# Determination of the strain along [100] under uniaxial stress at which Nb3AlPtMo3 (Pmm2) attains a specified mean nearest-neighbour distance

The mean nearest-neighbour distance of Nb3AlPtMo3 (Pmm2) is to be brought to 2.554 Å, within 0.001 Å, by adjusting the strain along [100] under uniaxial stress. Each run is a PBEsol calculation in VASP. The settings open to calculation are restricted to -3, -2, -1 and 0 %.

At -2 %, the starting point, the result is 2.565 Å. The search has so far produced a value that is too high. Because stretching a crystal usually moves its atoms apart, it proceeds to -3 %, where the result is 2.554 Å. That result lies within the tolerance, and the search is complete.